Finding the right strain along [010] under uniaxial stress for a chosen density in TaRe (Cmmm)

For TaRe (Cmmm), the aim is a density of 19.36 g/cm³, within 0.01 g/cm³. The question is what strain along [010] under uniaxial stress gets there, and LDA calculations in VASP answer it. Here the choice is restricted: a run can be set up at -0.5, 0, +0.5 and +1 %, but nowhere else.

To begin with, a calculation at 0 % yields 19.40 g/cm³. The result so far is too high, and physics points the way: stretching a crystal usually lowers its density. Moving accordingly to +0.5 % gives 19.36 g/cm³. That is within the tolerance, so the search ends after two runs.